For MgGaAu2 (P6_3/mmc), where does the density hit 11.168 g/cm³, to within 0.010 g/cm³, as we vary the biaxial strain in the (11-20) plane? We find out with PBEsol in GPAW 26.7.0. Now, runs can be done at 0, +0.5, +1 and +1.5 %, but not at any other setting.

We start at +0.5 %, which gives 11.201 g/cm³. The value so far is too high, and since stretching a crystal usually lowers its density, the next setting to try is +1 %, which gives 11.147 g/cm³. The target of 11.168 g/cm³ lies between the results for the neighbouring settings +0.5 % and +1 %, and since there is nothing available between them and neither result is within the tolerance, no setting meets the target. The closest is +1 %, with 11.147 g/cm³. A straight line between the two would hit the target at about +0.81 %.